Screening sheets that contain antimony for a given interlayer binding energy

This section searches 9 sheets that contain antimony for a crystal with an interlayer binding energy of 0.3168 J/m², allowing a deviation of 0.0040 J/m². Calculations with PET-MAD-S 1.6+D3(BJ) in UPET 0.3.1 are carried out for one candidate after another.

Earlier calculations give the layer spacing of each candidate, as listed in the following table.

| candidate | form | layer spacing (Å) |
|---|---|---|
| BiSbTe3 | turned 180°, Te over a deeper Te | 10.63 |
| BiSbTeSe2 | turned 180°, Se over Te | 9.96 |
| Sb2TeSe2 | turned 180°, Se over Se | 9.96 |
| BiSbTe2Se | turned 180°, Te over Se | 10.30 |
| ScSbTeSe2 | parallel, Te over Sb | 9.88 |
| BiSbS3 | turned 180°, S over Bi | 9.25 |
| GaSbSe2S | turned 180°, Se over S | 9.94 |
| SbAsTeSe2 | parallel, Se over As | 9.75 |
| ScSbTe3 | turned 180°, Te over Te | 11.10 |

The choice is guided by earlier results for sheets that contain antimony, in which a larger layer spacing was mostly accompanied by a lower interlayer binding energy. The calculation for BiSbTe2Se, the first candidate, gives 0.3312 J/m². Since the result is above the target, a crystal with a larger layer spacing is chosen next. This is BiSbTe3, whose layer spacing is 10.63 Å, and its result is 0.3148 J/m². This crystal meets the target of 0.3168 J/m² within the tolerance, and the search ends after two runs.